# Biaxial strain in the (0001) plane needed for a given minimum direct gap in Mg2Cd3Te5 (R3m)

Calculations with r2SCAN, run in VASP, were used to find the biaxial strain in the (0001) plane that brings the minimum direct gap of Mg2Cd3Te5 (R3m) to 1.576 eV, allowing a deviation of 0.006 eV. Calculations for this entry are available only at 0, +0.8, +1.6 and +2.4 %.

The opening run is made at 0 % and comes out at 1.592 eV. Too high at the extreme setting, so the next run moves inward. At +1.6 % the result is 1.550 eV. Taking a straight line through the previous two runs, the target falls at about +0.61 %, and the closest setting that can be used, +0.8 %, produces 1.578 eV. This meets the target of 1.576 eV within the tolerance, and the search is complete.

The following table gathers all of these runs in the order in which they were carried out.

| strain (%) | minimum direct gap (eV) |
|---|---|
| 0 | 1.592 |
| 1.6 | 1.550 |
| 0.8 | 1.578 |